At which strain along [001] under uniaxial stress does the mean nearest-neighbour distance of Ti2SiGe3 (C2) come to 2.6023 Å, within 0.0020 Å? I tried to answer this with PBE calculations in GPAW 26.7.0. I could only run the calculations at -1, -0.5, 0, +0.5 and +1 %, so the answer has to come from those settings.

At 0 %, the result is 2.6169 Å. So far the value was too high. It is well established that stretching a crystal usually moves its atoms apart, so the next setting to try was -1 %, and it gave 2.5989 Å. Since -1 % and 0 % bracket the target, the next run is at -0.5 %, in between. It gives 2.6082 Å. No available setting meets the target of 2.6023 Å within the tolerance. It sits between the results for -1 % and -0.5 %, which are neighbours, and the nearer one is -1 % at 2.5989 Å. Interpolating linearly between the two puts the target at about -0.82 %.